A crystal with the wanted electron affinity among sheets that contain bromine

To find an electron affinity of 2.87 eV within 0.05 eV among 10 sheets that contain bromine, we calculated the candidates one at a time with r2SCAN+rVV10 in the unnamed plane-wave code. Earlier calculations have already provided the band gap for all candidates. They are:

| candidate | form | band gap (eV) |
|---|---|---|
| MoTe4Br | single layer | 1.254 |
| PbBr2 | single layer | 3.206 |
| GeSnI2Br2 | 2 layers | 1.878 |
| HfBrN | 2 layers | 2.522 |
| CrSBr | single layer | 1.124 |
| CrBr2 | 2 layers | 0.881 |
| AlBr3 | 2 layers | 4.428 |
| LiBiBr2Cl2 | single layer | 3.441 |
| PbIBr | single layer | 2.819 |
| NiBr2 | 2 layers | 1.739 |

In earlier results for sheets that contain bromine, the ones with a larger band gap have mostly had a smaller electron affinity. We use this to pick the next candidate. We start with NiBr2, which gives 4.86 eV. Since that is too high, we pick AlBr3, whose band gap is larger at 4.428 eV. Its result is 2.88 eV. This is the crystal the search was after, found after two runs.